Search for the share of Al replaced by Si that yields a target lattice parameter b in Al2O3 (C2/m)

The share of Al replaced by Si required for the lattice parameter b of Al2O3 (C2/m) to reach 2.9219 Å, within a tolerance of 0.0020 Å, is located by a series of PBEsol runs in VASP 6.6.1. Calculations were restricted to 0, 8.33, 12.5 and 25 %.

At 25 %, a value of 2.8678 Å is obtained. The value from the first run at an extreme setting was found to be too low, which left settings on one side only. 12.5 % was taken next and gave 2.9006 Å. Linear estimation based on the last two runs gives a setting of about 4.4 %. The run at 8.33 %, the closest available, results in 2.9150 Å. The previous step brought the value closer to the target without reaching it. Continuing to 0 % gives 2.9210 Å. The tolerance is therefore satisfied, and the search was completed after four runs.